I look among 10 films with (101) faces that contain gold for one with a work function of 3.486 eV within 0.060 eV, calculating each candidate in turn with PBEsol in the unnamed code. The mean nearest-neighbour distance of each candidate is known from earlier calculations and is listed below.

```
candidate      crystal structure                    film  mean nearest-neighbour distance (Å)
TiAu4(101)                  I4/m                  10.1 Å                               2.7340
V8Au(101)                 I4/mmm                  11.6 Å                               2.4440
RbIn2Au4(101)             I4/mcm                  15.1 Å                               2.8259
Zr4AgAu(101)              P4/mmm                  12.5 Å                               2.9419
AgAu(101)                 P4/mmm                  11.7 Å                               2.8538
Th4AlAu(101)                   –  9 Å, Au at the surface                               2.9876
Nb8Au(101)                I4/mmm                   9.5 Å                               2.6960
Tl2Au(101)                I4/mcm                   8.9 Å                               2.8819
Th4AgAu(101)                   –  9 Å, Au at the surface                               3.0259
Th4CuAu(101)                   –  9 Å, Au at the surface                               2.9449
```

In earlier results for films with (101) faces that contain gold, the work function mostly falls as the mean nearest-neighbour distance rises, so a larger mean nearest-neighbour distance points to a smaller work function. I picked candidates on that basis.

V8Au(101) comes first, and its work function is 3.816 eV. To bring the value down, I pick Nb8Au(101), with a larger mean nearest-neighbour distance (2.6960 Å), and get 3.732 eV. That is too high, so I take a crystal with a larger mean nearest-neighbour distance next: TiAu4(101), with 2.7340 Å. It gives 5.145 eV. Contrary to the rule of thumb, TiAu4(101) took the value further from the target. The mean nearest-neighbour distance clearly does not decide everything, and I go on. Since the value is above the target, I choose Th4AlAu(101), whose mean nearest-neighbour distance is larger at 2.9876 Å. Its result is 3.344 eV. A linear estimate from the last two results points to a mean nearest-neighbour distance near 2.9676 Å. The closest remaining candidate is Th4CuAu(101), at 2.9449 Å, which gives 3.430 eV. It matches the target of 3.486 eV, so the search ends with this crystal.